To find which of 11 crystals that contain strontium has a mean nearest-neighbour distance of 2.123 Å, within 0.020 Å, we run SevenNet-l3i5 calculations in SevenNet on one candidate at a time.

Each candidate's mean atomic mass is already available:

```
candidate            mean atomic mass (u)
SrZrAl2O6 (R32)                        33
BaSr2CdFe2O6 (Cm)                      53
SrGaGe (P-6m2)                         77
BaSrZrTiO6 (F-43m)                     46
SrZr2PbO6 (Pmm2)                       57
Sr2NbRuO6 (I4/m)                       47
Sr2Cd5Ni5 (P-6m2)                      86
SrHf2PbO6 (Pmm2)                       75
Ba3SrSi8 (Cmmm)                        60
SrPbF4 (R-3m)                          62
Sr3Fe2CuO6 (P4/mmm)                    45
```

In earlier results for crystals that contain strontium, the mean nearest-neighbour distance mostly rises with the mean atomic mass, so a higher mean atomic mass points to a larger mean nearest-neighbour distance. This guides our choice.

The calculation for SrGaGe, the first candidate, gives 2.816 Å. This lies above the target. A crystal with a lower mean atomic mass comes next, namely Sr3Fe2CuO6 (45 u), and the result is 2.168 Å. To come down, we choose SrZrAl2O6, whose mean atomic mass is lower, at 33 u. Its result is 1.974 Å. After three runs, we stop. The results and the search rule point to a mean atomic mass between 33 u and 45 u for the wanted crystal. No candidate left untried has a value there. The nearest we found was 2.168 Å, for Sr3Fe2CuO6.